## Searching among crystals that contain nitrogen for a crystal with a target longitudinal speed of sound

The longitudinal speed of sound is to be calculated with PET-OMAD-S in UPET, one crystal at a time, until one of 11 crystals that contain nitrogen is found with a value of 5.853 km/s, within 0.200 km/s. As a guide, the mean atomic mass of each candidate, already known, is listed in the following table.

| candidate | mean atomic mass (u) |
|---|---|
| Hf3Si3N8 (R3) | 52 |
| KN3 (R-3m) | 20 |
| Ge3Sn3N8 (R3) | 49 |
| Ba2NCl (R-3m) | 81 |
| TaVN (P3m1) | 82 |
| GaInN2 (I-42d) | 53 |
| Sc3In2N5 (C2/m) | 43 |
| ScZr3N4 (Pm-3m) | 47 |
| ZrHf2TiN4 (Cm) | 69 |
| B4PN3 (Cm) | 15 |
| Pb2HN (R-3m) | 107 |

A guide for the search comes from earlier results for crystals that contain nitrogen. Within this group, a higher mean atomic mass mostly goes with a lower longitudinal speed of sound.

The first candidate is Pb2HN, with a longitudinal speed of sound of 3.299 km/s. Because the last result falls short of the target, TaVN is taken next for its lower mean atomic mass of 82 u. Its result is 5.677 km/s. That is within the tolerance, so this is the crystal the search was meant to find.